## Finding the share of Y replaced by Lu that gives NaYS2 (R-3m) a chosen mean nearest-neighbour distance

We want the share of Y replaced by Lu at which NaYS2 (R-3m) has a mean nearest-neighbour distance of 2.7318 Å, with a tolerance of 0.0010 Å. Each run is a PET-OMAD-S calculation in UPET. Only the following settings can be used in a run: 0, 33.3, 66.7 and 100 %.

The first run, at 0 %, gives 2.7655 Å. The result of the first run, made at the edge of the range of settings, was above the target. This leaves settings on one side only. Of these, 33.3 % is run next, with the result 2.7404 Å. The direction was right, but the step was too small. A run at 100 %, further in the same direction, gives 2.7283 Å. The linear estimate from the last two runs is about 81 %. At 66.7 %, the nearest available setting, the result is 2.7315 Å. The value is close enough to the target of 2.7318 Å, so no further run is needed.